This search concerns Ba2TiSnO6 (Fm-3m): which pressure gives a mean nearest-neighbour distance of 2.1481 Å, within 0.0020 Å? Each run is a PBEsol calculation in VASP. The settings available for the runs are 0, 3, 6 and 9 GPa, and no others.

The search opens with a run at 9 GPa, which gives 2.1253 Å. The value so far is too low. Since pressure usually brings the atoms closer together, we move to 3 GPa, which gives 2.1474 Å. This meets the target of 2.1481 Å within the tolerance. The search is complete.